We seek the share of I replaced by Br at which BiSbI6 (single layer) has a band gap of 3.76 eV, within 0.02 eV. The calculations use GLLB-SC in GPAW. All structures had been relaxed with PBE before this step. The available settings are 0, 16.7, 50, 83.3 and 100 %. No others can be used.

The search begins at 50 %. This gives 3.90 eV. This is too high. One run does not show which way to go. A second run at 0 % gives 3.71 eV. A straight line through the last two runs reaches the target at about 13 %. The nearest available setting is 16.7 %. It gives 3.76 eV. This is close enough. The search is complete after three runs.

All runs from the steps above are collected below in the order in which they were made.

| share replaced (%) | band gap (eV) |
|---|---|
| 50 | 3.90 |
| 0 | 3.71 |
| 16.7 | 3.76 |